A crystal of required change in volume per atom, sought among point defects in crystals that contain sulfur

This entry seeks a crystal with a change in volume per atom of −1.51 %, within 0.10 %, among 11 point defects in crystals that contain sulfur. Each candidate is calculated in turn with PBE+D3(BJ), using VASP 6.6.1.

Earlier calculations give the distance to the site's neighbours of every candidate, as set out in the following table.

| candidate | crystal structure | defect | mean distance to neighbours (Å) |
|---|---|---|---|
| GaIn3Se2S2 | P3m1 | Br-doped, cell of 32 atoms | 2.725 |
| Sn3Se2S4 | P-3m1 | Ga-doped, cell of 36 atoms | 2.518 |
| HfPtSe2S2 | Pm | P-doped, cell of 24 atoms | 2.575 |
| TaWSe2S2 | P3m1 | Nb-doped, cell of 24 atoms | 2.518 |
| Sb4S4I3Br | Pm | As-doped, cell of 24 atoms | 2.739 |
| WS2 | P6_3/mmc | I-doped, cell of 24 atoms | 2.789 |
| Hf4Te3Se3S2 | P3m1 | P-doped, cell of 36 atoms | 2.509 |
| GaIn3Se3S | P3m1 | 8.33% Sn, −2% biaxial strain in the (0001) plane | 2.621 |
| Hf3Se2S4 | P-3m1 | 25% As | 2.792 |
| Al4Se3S | P3m1 | Cd-doped, +3% biaxial strain in the (0001) plane, cell of 32 atoms | 2.625 |
| Al4Te2SeS | P3m1 | Sn-doped, cell of 32 atoms | 2.687 |

The choice is guided by earlier results for point defects in crystals that contain sulfur, in which a larger distance to the site's neighbours is mostly accompanied by a larger change in volume per atom.

GaIn3Se3S with 8.33% Sn is taken first. Its change in volume per atom is 0.05 %. The result exceeds the target. The next candidate is therefore Ga-doped Sn3Se2S4, whose distance to the site's neighbours is smaller at 2.518 Å, and it yields −3.27 %. A linear estimate from the last two results places the target near a distance to the site's neighbours of 2.573 Å. The closest remaining candidate is P-doped HfPtSe2S2, at 2.575 Å, which yields −1.48 %. With the target of −1.51 % met within the tolerance, the search ends here, after three runs, with this crystal.